Our aim is to find the pressure at which PbTe (rock salt) has a minimum direct gap of 0.56 eV, within 0.01 eV. To this end we carry out a series of PBEsol calculations in ABINIT 10.8.3. We should keep in mind that runs are possible only at 0, 1.5, 3 and 6 GPa.

We begin at 0 GPa, where the calculation yields 0.65 eV. The first run was made at one end of the range of settings, and its value came out too high. Only settings on one side of it are left to try, so we turn next to 3 GPa, which gives 0.52 eV. A linear estimate from the last two runs places the target near 2.1 GPa. The nearest setting we can use is 1.5 GPa, and there the calculation gives 0.58 eV. The neighbouring settings 1.5 GPa and 3 GPa give results on either side of the target of 0.56 eV, yet neither falls within the tolerance. The closer of the two is 1.5 GPa, with 0.58 eV, and a straight line between the two results would reach the target at about 2.0 GPa.

The table below collects all of the runs just described, listed in the order in which they were carried out.

| pressure (GPa) | minimum direct gap (eV) |
|---|---|
| 0 | 0.65 |
| 3 | 0.52 |
| 1.5 | 0.58 |